### The biaxial strain in the (001) plane at which Na3LiNb4O12 (C2) reaches a target density

At which biaxial strain in the (001) plane does the density of Na3LiNb4O12 (C2) come to 3.991 g/cm³, within 0.010 g/cm³? Calculations with PBEsol in the unnamed plane-wave code are used to answer this. Calculations are available only at the following settings: -1.5, -0.75, 0, +0.75 and +1.5 %.

The first setting tried is +0.75 %, and the value there is 3.892 g/cm³.

Because stretching a crystal usually lowers its density, a value that is too low points the search towards -0.75 %, where the result is 3.993 g/cm³.

This is within the tolerance, and the search ends after two runs.